## Search among crystals that contain potassium for a target longitudinal speed of sound

Starting from 8 crystals that contain potassium, candidates were calculated one by one with PET-OMat-S in UPET to find one with a longitudinal speed of sound of 4.338 km/s, within 0.070 km/s.

The table below lists the volume per atom of the candidates, taken from earlier calculations.

```json
[
  {"candidate": "Cs2KLiCl4", "structure": "P4mm", "volume per atom (Å³)": 36.53},
  {"candidate": "K3NbSe4", "structure": "R3c", "volume per atom (Å³)": 33.96},
  {"candidate": "K2Pb3Bi", "structure": "R-3m", "volume per atom (Å³)": 36.91},
  {"candidate": "K3Cd2Cl7", "structure": "I4/mmm", "volume per atom (Å³)": 30.22},
  {"candidate": "KMnAs", "structure": "P4/nmm", "volume per atom (Å³)": 23.96},
  {"candidate": "CsK3Cl4", "structure": "R-3m", "volume per atom (Å³)": 35.23},
  {"candidate": "KH", "structure": "rock salt", "volume per atom (Å³)": 23.17},
  {"candidate": "K2NbBiO6", "structure": "P4/mmm", "volume per atom (Å³)": 14.45}
]
```

Candidates were chosen using a trend seen in earlier results for crystals that contain potassium, where a larger volume per atom mostly came with a lower longitudinal speed of sound.

The search started from Cs2KLiCl4, which gave 2.516 km/s.

This was too low, so a crystal with a smaller volume per atom came next: KH, with a volume per atom of 23.17 Å³. It gave 4.356 km/s.

The search ended here, since this crystal was the one being looked for.